For BaTiO3 (R3m), we vary the pressure and calculate the volume per atom with PET-OMAD-S in UPET until it meets 11.586 Å³, within 0.060 Å³. We can run calculations only at 0, 4, 8 and 16 GPa.

At 0 GPa, the first calculation yields 12.780 Å³.

Because pressure lowers the volume per atom, a result that is too high points to 4 GPa as the next setting. That run gives 12.380 Å³.

The result moves toward the target but falls short, so we continue to 16 GPa and obtain 11.597 Å³.

This value falls within the tolerance, and the search concludes.